The search covers 9 crystals of space group R32. Target: a minimum optical phonon frequency of 126 cm⁻¹, tolerance 2 cm⁻¹. Each candidate is calculated separately with PBEsol in the unnamed plane-wave code. For each candidate, bulk modulus is already available from earlier calculations:

\begin{tabular}{lr}
\hline
candidate & bulk modulus (GPa) \\
\hline
YInO3 & 156.37 \\
GaInO3 & 189.75 \\
Pd5Sn & 188.17 \\
Ti3Nb3Bi2 & 142.97 \\
CdSnO3 & 153.03 \\
Ti3Al2Mo3 & 170.86 \\
Au5Sn & 146.55 \\
Ag5Sn & 108.27 \\
W3P2C & 292.76 \\
\hline
\end{tabular}

Earlier results for crystals of space group R32 show that a higher bulk modulus mostly goes with a higher minimum optical phonon frequency. This guides the choice among crystals of space group R32.

The first candidate is Au5Sn, with a minimum optical phonon frequency of 42 cm⁻¹. The last value is too low. Moving to a higher bulk modulus, the next candidate is W3P2C, with 292.76 GPa. It gives 125 cm⁻¹. This crystal meets the target of 126 cm⁻¹ within tolerance. The search ends after two runs.